We next determine the strain along [0001] under uniaxial stress that gives ScInN2 (R-3m) a minimum direct gap of 2.398 eV, within 0.010 eV, through a series of vdW-DF2 calculations in SIESTA. The geometries used throughout were relaxed beforehand with PBEsol, a different method from the one used for the properties. Runs are available at -0.8, 0, +0.8 and +1.6 % and at no other settings.

Our first calculation was done at -0.8 %. It yields 2.589 eV. Because the first run was already at a limit of the range and came out too high, the remaining choices all fall on one side. +0.8 % was next in line and produced 2.500 eV.

The direction was right, but the step was too small. A run at +1.6 % gives 2.398 eV. This is within the tolerance of the target value, so the search ends here after three runs.